Here we look for a crystal with an elastic constant C12 of 36 GPa, within 6 GPa, among 14 crystals of four elements. One candidate at a time is calculated with PET-OMat-S using UPET.

Since the mean nearest-neighbour distance of each candidate was calculated earlier, we can list it right away:

```
candidate    structure  mean nearest-neighbour distance (Å)
AlGaInP3        P6_3mc                                 2.41
HfMn6Ge2Sn4     P6/mmm                                 2.62
MnAlNiSn         F-43m                                 2.73
Zn5HgSe2S4        P3m1                                 2.39
La2TiNiO6       P4/mmm                                 2.08
Zr2VCN2           P3m1                                 2.21
Cd6Te3Se2S        P3m1                                 2.72
TiNbAl2Ni4        R-3m                                 2.54
HfNb2WN2          P4mm                                 2.18
Mg2Cd2HgTe5       P3m1                                 2.85
NaLaSbI         P4/mmm                                 3.26
Ce2AlFeO6       P4/mmm                                 2.06
VCoNiSi3           R3m                                 2.33
ZrNb4AlN6         P3m1                                 2.18
```

For crystals of four elements, earlier results show a common pattern: when the mean nearest-neighbour distance is larger, the elastic constant C12 is mostly lower. Let's use that to pick candidates. As a first try, Zr2VCN2 gives 147 GPa. That is too high, so next is a crystal with a larger mean nearest-neighbour distance: MnAlNiSn, at 2.73 Å. It gives 105 GPa. Because the result is too high, we choose NaLaSbI, whose mean nearest-neighbour distance of 3.26 Å is larger. Its result is 38 GPa. This crystal matches the target, which ends the search after three runs.